Searching over the biaxial strain in the (001) plane for a wanted density of Na2ScBiSb (P4/nmm)

The density of Na2ScBiSb (P4/nmm) depends on the biaxial strain in the (001) plane. We look for the biaxial strain in the (001) plane that gives 4.537 g/cm³, within 0.010 g/cm³. For this we run PBEsol calculations in VASP. Settings in between cannot be run. The allowed settings are 0, +0.8, +1.6 and +2.4 %.

The first setting tried is 0 %. It yields 4.617 g/cm³.

Our value is too high. It is known that stretching a crystal usually lowers its density. This points to +1.6 % as the next setting. With +1.6 %, the value is 4.517 g/cm³.

The runs at 0 % and +1.6 % bracket the target. We try +0.8 %, which lies between them. The result is 4.566 g/cm³.

The target, 4.537 g/cm³, falls between the results for +0.8 % and +1.6 %. No setting lies between these two. Neither result is close enough. The best available is +1.6 %, which gives 4.517 g/cm³. Linear interpolation puts the target at about +1.27 %.

The next table collects the runs described so far. They are listed in the order they were made.

| strain (%) | density (g/cm³) |
|---|---|
| 0 | 4.617 |
| 1.6 | 4.517 |
| 0.8 | 4.566 |